Finding the biaxial strain in the (0001) plane that gives MgHgS2 (R3m) a target minimum direct gap

Runs with GLLB-SC in GPAW are to find the biaxial strain in the (0001) plane at which the minimum direct gap of MgHgS2 (R3m) is 1.89 eV, within 0.01 eV. Structures were relaxed beforehand with r2SCAN. Runs are possible only at -3, -1.5, 0, +1.5 and +3 %.

Run 1, at 0 %, gives 1.83 eV.

The value is below target. One run does not show which way to go, so −3 % is tried next, giving 1.91 eV.

Target between −3 % and 0 %, so a run at −1.5 %: 1.89 eV.

This meets the target: −1.5 %, with 1.89 eV, after three runs.